Which of 9 films with (010) faces that contain germanium has a work function of 4.54 eV, within 0.03 eV? We calculate the work function for one candidate at a time with PBEsol in VASP 6.6.1.

The table below collects the mean nearest-neighbour distance of the candidates from earlier calculations.

```
candidate        crystal structure                     film  mean nearest-neighbour distance (Å)
Ta2Si3Ge(010)                 Amm2                    7.0 Å                                 2.64
Ni2SiGe(010)                P2_1/m                    8.5 Å                                 2.27
PtGe(010)                     Pnma                    5.6 Å                                 2.46
Pt2SiGe(010)                P2_1/m                    7.3 Å                                 2.40
TaWSi2Ge2(010)                Amm2                    4.6 Å                                 2.57
PdPt4Si2Ge(010)                  –  12 Å, Pd at the surface                                 2.38
TiSiGe(010)                   Fdd2                    4.3 Å                                 2.48
IrRuGe2(010)                Pmn2_1                    5.9 Å                                 2.49
TiGe2(010)                       –  11 Å, Ge at the surface                                 2.59
```

Earlier results for films with (010) faces that contain germanium show that those with a larger mean nearest-neighbour distance mostly have a smaller work function. This guides the choice of the next candidate.

For the first candidate, PtGe(010), the calculation yields a work function of 4.78 eV. Too high, so we turn to TaWSi2Ge2(010), whose mean nearest-neighbour distance of 2.57 Å is larger. It gives 4.55 eV. This crystal matches the target of 4.54 eV, so no further candidate is needed.